The question is at which pressure the refractive index of KSn2Cl5 (I4/mcm) reaches 2.109, within 0.010. Calculations with PBE in the unnamed plane-wave code answer it. No runs can be made at settings other than 0, 1, 2 and 4 GPa.

The first run is made at 0 GPa. It gives 1.969. The first run used a setting at one end of the range. Its result was too low. Only settings on one side now remain. The next run uses 2 GPa. It gives 2.114.

The condition is fulfilled. No further runs are needed. Interpolation between the runs places the exact value of 2.109 at about 1.93 GPa.